Among 14 crystals of four elements, the aim is to find a crystal with a shear modulus of 17.27 GPa, within 3.00 GPa. The calculations use SevenNet-l3i5 in SevenNet 0.13.0 and treat one candidate at a time.

The table below collects the volume per atom of the candidates, as found in earlier calculations.

| candidate | volume per atom (Å³) |
|---|---|
| TaIr2MoSi2 (Pmc2_1) | 14.723 |
| Mg4TeSeS2 (Cm) | 26.583 |
| Mg4GaCuO6 (P2/m) | 9.904 |
| Co2CuAg2Ir7 (Pm) | 14.128 |
| AlGa3Sb2As2 (P-4m2) | 26.784 |
| NaNb2CuO6 (R3) | 11.966 |
| Zr2HfVN4 (Pmm2) | 11.354 |
| Mg2SiSnO6 (Cc) | 11.610 |
| CoNi2WSi8 (P2/m) | 13.927 |
| V4Fe4BiAs3 (P-43m) | 15.054 |
| Ta2NbCN2 (P3m1) | 11.200 |
| SrSc2HfGe2 (I4mm) | 23.602 |
| Sb4PClO4 (C2/m) | 17.833 |
| TaNbVSi6 (P2) | 14.174 |

Since earlier results for crystals of four elements show that those with a larger volume per atom mostly have a lower shear modulus, the volume per atom of each candidate offered a guide to where its shear modulus would lie.

Starting with SrSc2HfGe2, the calculation gives 25.15 GPa. This is above the target, and Mg4TeSeS2 is chosen next for its larger volume per atom of 26.583 Å³. It yields 16.83 GPa. With this, the search has found the crystal it was looking for after two runs.